Which biaxial strain in the (001) plane gives Mg5Cd2O7 (I4/mmm) a density of 4.91 g/cm³, to within 0.02 g/cm³? Calculations with PET-MAD-S 1.6 in UPET are used to find out. Consider only -3, -1.5, 0, +1.5 and +3 %, since runs at any other setting are not possible here.

We begin at 0 % and obtain 5.10 g/cm³. The value so far is too high. Since stretching a crystal usually lowers its density, the next setting is +3 %. It gives 4.92 g/cm³. The result is within the tolerance of the target value, so no further run is needed. The search took two runs.